Among 8 crystals of space group I4/mmm that contain silver, we seek one with a mean nearest-neighbour distance of 2.629 Å (within 0.010 Å). Candidates are calculated singly, with LDA in VASP 6.6.1, until one meets this. As a guide, the table below shows the mean atomic mass of each candidate, known beforehand.

```
candidate	mean atomic mass (u)
Zr2Ag	97
SrAg2Si2	72
Hf2Ag	155
Cu5Ag3	80
Ti2Ag	68
Ag	108
Ag4WO4	75
SrAg2Sn2	108
```

Since earlier results for crystals of space group I4/mmm that contain silver show the mean nearest-neighbour distance mostly to be larger when the mean atomic mass is higher, the candidates are chosen with this in mind.

We start with Ag4WO4. Its mean nearest-neighbour distance is 2.077 Å. As the result lies below the target, the next choice is Ag, with a higher mean atomic mass of 108 u. It gives 2.768 Å. From the last two results, a straight line suggests a mean atomic mass of about 101 u. The remaining candidate closest to this is Zr2Ag (97 u), giving 2.959 Å. With Zr2Ag the value moved in the wrong direction, which shows that mean atomic mass does not decide everything. The search continues. Since the value exceeds the target, the next candidate should have a lower mean atomic mass. This is Cu5Ag3, at 80 u, which yields 2.626 Å. That matches the target, 2.629 Å, and the search ends here.